The question was which of 14 crystals that contain hafnium had a formation energy of −1.90 eV/atom, within 0.10 eV/atom. The formation energy was calculated for one candidate at a time with PBEsol in VASP.

The mean nearest-neighbour distance of each candidate, known from earlier calculations, was as follows.

```
candidate               mean nearest-neighbour distance (Å)
KLaHf2O6 (Pmm2)                                       2.173
HfZn2 (cubic Laves)                                   2.704
Hf2Al3Rh (R-3m)                                       2.705
HfVCd (I4mm)                                          2.859
BaHfZn2 (P4/mmm)                                      2.962
Zr2Hf2SiGe3O16 (P-4m2)                                1.784
HfAl2CN2 (I4/mmm)                                     1.992
ZrHf2B2C (P3m1)                                       2.340
Hf2Ti3N5 (Immm)                                       2.136
ZrHfO4 (P2_12_12)                                     2.035
HfRuSi (Pnma)                                         2.539
Zr2HfPb3Se9 (P3m1)                                    2.664
Hf6Ta (I4/mmm)                                        3.065
HfGe2SnO8 (I-4)                                       1.838
```

Earlier results for crystals that contain hafnium showed that those with a larger mean nearest-neighbour distance mostly had a higher formation energy, and this guided the choice of candidates.

1. The search began with HfGe2SnO8, which gave −2.21 eV/atom.
2. Too low. The search moved to a larger mean nearest-neighbour distance and chose ZrHfO4, at 2.035 Å, which gave −3.58 eV/atom.
3. Contrary to the rule of thumb, ZrHfO4 gave a value further from the target. The mean nearest-neighbour distance alone did not decide the outcome. To raise the value, HfRuSi was calculated next, its mean nearest-neighbour distance being 2.539 Å and thus larger. The result was −0.95 eV/atom.
4. A straight line through the last two results put the target at a mean nearest-neighbour distance of about 2.357 Å. Of the remaining candidates, ZrHf2B2C came nearest, at 2.340 Å, and it gave −0.62 eV/atom.
5. For ZrHf2B2C, the result departed from the target in spite of its mean nearest-neighbour distance, so the rule of thumb did not fully hold. To bring the value down, Hf2Ti3N5 was calculated next, its mean nearest-neighbour distance being 2.136 Å and thus smaller. The result was −1.94 eV/atom.

The search ended here, since this was the crystal that had been sought.